Finding a suitable change in volume per atom among sulfur-doped crystals

In this example we search 13 sulfur-doped crystals for one with a change in volume per atom of 2.53 %, within 0.20 %. Each candidate's change in volume per atom is calculated in turn with PBEsol in VASP.

Earlier calculations provide the following values of the distance to the site's neighbours for the candidates.

```
candidate  crystal structure                     defect  mean distance to neighbours (Å)
GaInAs2                  R3m  S-doped, cell of 28 atoms                             2.57
PdPtTe4                P-3m1  S-doped, cell of 24 atoms                             2.48
YSc2N3                  Immm  S-doped, cell of 30 atoms                             2.49
Ge3N4                  Fd-3m  S-doped, cell of 28 atoms                             2.32
WMoN2               P6_3/mmc  S-doped, cell of 32 atoms                             2.30
Mg3VN3                  Cmcm  S-doped, cell of 28 atoms                             2.18
Ga2AsP                   R3m  S-doped, cell of 32 atoms                             2.45
TaMoN2                 P-3m1  S-doped, cell of 36 atoms                             2.33
InTe               rock salt  S-doped, cell of 32 atoms                             2.91
LiBr               rock salt  S-doped, cell of 32 atoms                             2.56
Zr4C3N                  R-3m  S-doped, cell of 32 atoms                             2.48
GaIn2Te3               P-3m1  S-doped, cell of 24 atoms                             2.91
WP                    I4_1md  S-doped, cell of 36 atoms                             2.45
```

Earlier results for sulfur-doped crystals show that those with a larger distance to the site's neighbours mostly have a smaller change in volume per atom. We use this to guide our choice. Our first calculation is for S-doped GaInAs2, and it gives 0.10 %. The result is below the target, so the next candidate should have a smaller distance to the site's neighbours. We choose S-doped Ge3N4, with 2.32 Å, and get 4.95 %. Since the value is too high, we look for a larger distance to the site's neighbours. S-doped LiBr has 2.56 Å, and its result is -1.25 %. That falls short of the target, so we choose a candidate with a smaller distance to the site's neighbours, namely S-doped TaMoN2 at 2.33 Å. The calculation gives 2.43 %. The result is near enough to 2.53 %, and this crystal is the one we wanted.